Matching a wanted density within crystals that contain gold

The 10 crystals that contain gold are searched for a density of 17.9 g/cm³, within 0.3 g/cm³, by calculating one candidate at a time with PET-OMat-S in UPET 0.3.1. Already known for all candidates is the mean atomic mass:

| candidate | mean atomic mass (u) |
|---|---|
| AlCu2Au (Heusler) | 87.8 |
| In2CuAgAu (P3m1) | 119.6 |
| NaLiAu2Ge2 (Imm2) | 94.9 |
| LaGdAu4 (F-43m) | 180.7 |
| AgAuPt3 (P-1) | 178.0 |
| Al5Cu3AgAu (Cm) | 63.0 |
| Ag2Au (C2/c) | 137.6 |
| Zr2InAu2 (P4/mbm) | 138.2 |
| YAu3 (Cu3Au type) | 170.0 |
| CsAu (CsCl type) | 164.9 |

For crystals that contain gold, earlier results link a higher mean atomic mass mostly to a higher density. The search uses this to choose candidates. The search starts with Al5Cu3AgAu, whose density comes out as 6.8 g/cm³. Too low. Next is AgAuPt3, whose mean atomic mass is higher at 178.0 u, giving 18.0 g/cm³. The value falls inside the tolerance, so the search stops with this crystal.